Which of these 13 films that contain yttrium has a surface energy of 2.33 J/m², within 0.06 J/m²? We find out by calculating one candidate after another with PET-OMAD-S in UPET.

Here is the mean nearest-neighbour distance of each candidate, known from earlier calculations:

\begin{tabular}{lrrr}
\hline
candidate & crystal structure & film & mean nearest-neighbour distance (Å) \\
\hline
YN(110) & rock salt & 6.9 Å & 2.22 \\
YSn3(111) & Cu3Au type & 5.4 Å & 3.18 \\
YSe(001) & rock salt & 14.2 Å & 2.80 \\
YAlO3(11-20) & R-3c & 7.9 Å & 1.93 \\
YMgGa(10-10) & P-62m & 12.3 Å & 2.83 \\
YSc2InN4(100) & I-4m2 & 4.7 Å & 2.17 \\
YGa2Pt2(100) & I4/mmm & 4.1 Å & 2.50 \\
YSc(11-20) & WC type & 10.3 Å & 3.23 \\
YSc3InN5(010) & Imm2 & 6.9 Å & 2.22 \\
YTi2Ga4(101) & I4/mmm & 12.5 Å & 2.64 \\
LuYO3(11-20) & P-3m1 & 5.4 Å & 2.15 \\
NaYS2(11-20) & R-3m & 4.0 Å & 2.60 \\
Y2ScGaN4(11-20) & R3m & 4.9 Å & 2.11 \\
\hline
\end{tabular}

In earlier results for films that contain yttrium, mean nearest-neighbour distance and surface energy mostly move in opposite directions: a larger mean nearest-neighbour distance, a lower surface energy. That tells us where to look. YN(110) first. Its surface energy is 2.16 J/m². The result is below the target, so we move to a smaller mean nearest-neighbour distance. Y2ScGaN4(11-20) has 2.11 Å and gives 2.31 J/m². This is the crystal that was sought, with a value matching 2.33 J/m².